This search varies the share of Ge replaced by As for Mn2Ge (P6_3/mmc). The target is a maximum atomic spin moment of 1.968 μB, give or take 0.010 μB. The calculations use PBEsol in GPAW 26.7.0. We can run at 0, 8.33, 16.67 and 25 %. No other settings are possible.

First run: at 25 %, the value is 1.882 μB. The first run at an extreme setting gave a value that was too low. This leaves settings on one side only. We therefore try 8.33 %. The result is 2.019 μB.

A straight line through the two latest points suggests 14.5 %. Running at 16.67 %, as close as the settings allow, gives 1.968 μB. This falls within the tolerance of the target value, 1.968 μB. The search ends after three runs.

Here are the runs described above, listed in the order made.

| share replaced (%) | max. spin moment of an atom (μB) |
|---|---|
| 25 | 1.882 |
| 8.33 | 2.019 |
| 16.67 | 1.968 |